### Matching a target density of states near the Fermi level within crystals of the NiAs type that contain selenium

I looked for a crystal among 8 crystals of the NiAs type that contain selenium whose density of states near the Fermi level is 0.57 states/eV per atom, allowing 0.02 states/eV per atom either way, using PBE in VASP on one candidate at a time.

Earlier calculations give the following volume per atom for the candidates:

```
candidate	volume per atom (Å³)
VSe	17.8
CrSe	18.8
CoSe	14.8
NiSe	15.5
TiSe	17.3
CuSe	17.2
FeSe	15.9
ZrSe	20.1
```

Among crystals of the NiAs type that contain selenium, a larger volume per atom has mostly gone with a lower density of states near the Fermi level in earlier results, so I let that guide which candidate to try.

1. My first calculation is for NiSe. The result is 0.66 states/eV per atom.
2. Too high, so I move to a larger volume per atom and pick FeSe (15.9 Å³). The result is 1.11 states/eV per atom.
3. The rule of thumb fails for FeSe: the result moved away from the target. Clearly the volume per atom is not all that matters. I keep searching. To bring the value down I go to a larger volume per atom: ZrSe at 20.1 Å³ gives 0.37 states/eV per atom.
4. Going by a straight line through the last two results, the target lies near a volume per atom of 19.0 Å³. The closest remaining candidate is CrSe, at 18.8 Å³, which gives 0.58 states/eV per atom.

I stopped here, since this crystal fits the target of 0.57 states/eV per atom.